Among 12 crystals that contain indium, I look for one with a minimum optical phonon frequency of 98.5 cm⁻¹, allowing 3.0 cm⁻¹ either way. Each candidate is calculated separately with CHGNet 0.3.0 in the chgnet package. Earlier calculations give the bulk modulus of each candidate, listed in the table below.

| candidate | bulk modulus (GPa) |
|---|---|
| NbVIn2O8 (P2) | 123 |
| YIn3 (Cu3Au type) | 48 |
| MnIn2F4 (I4/mmm) | 36 |
| Mn2InBiO6 (R3) | 96 |
| NbIn2SbO8 (P2) | 128 |
| LuIn3 (Cu3Au type) | 58 |
| InFe2BiO6 (R3) | 96 |
| InPt3 (Cu3Au type) | 184 |
| InAg2SbO5 (P4mm) | 86 |
| ScInO3 (R3c) | 140 |
| InNi2AsO6 (R3) | 133 |
| MnIn2FeO6 (P-6m2) | 138 |

Within crystals that contain indium, the earlier data show that a higher bulk modulus usually means a higher minimum optical phonon frequency. This guides which crystal I look at next.

I start with NbVIn2O8, whose minimum optical phonon frequency comes out as 93.2 cm⁻¹.

The value falls short of the target, so I move to NbIn2SbO8, whose bulk modulus of 128 GPa is higher. The calculation gives 97.6 cm⁻¹.

So this is the crystal the search was after, and I stop here.